Among 10 crystals that contain silicon, a crystal with a density of 4.084 g/cm³, within 0.200 g/cm³, is sought. Calculations with PET-OMat-S in UPET are carried out for one candidate after another.

Known values of the mean atomic mass for the candidates are given in the following table.

| candidate | structure | mean atomic mass (u) |
|---|---|---|
| ZrSi2O6 | C222 | 27 |
| IrRuSiGe | P4mm | 99 |
| Ni3PdPt4Si8 | Pm | 80 |
| Si4Ge5Sn | Cm | 59 |
| Ti2TaNbSi8 | C222 | 50 |
| TiVSiGe | Pmmn | 50 |
| RbLaSi4 | Pmmm | 56 |
| TiPdSi | half-Heusler | 61 |
| CsLaSi4 | C222_1 | 64 |
| MnCo3Si4 | R3 | 43 |

A trend known from earlier results for crystals that contain silicon was used: a higher mean atomic mass mostly goes with a higher density.

First, RbLaSi4 is calculated, giving a density of 3.396 g/cm³.

A crystal with a higher mean atomic mass is required, as the last value is too low. TiPdSi, whose mean atomic mass is 61 u, yields 5.978 g/cm³.

A straight line through the last two results puts the target at a mean atomic mass of about 57 u. Of the remaining candidates, Si4Ge5Sn comes closest (59 u), and it gives 4.221 g/cm³.

The target 4.084 g/cm³ is thereby met, so this crystal was taken as the one looked for.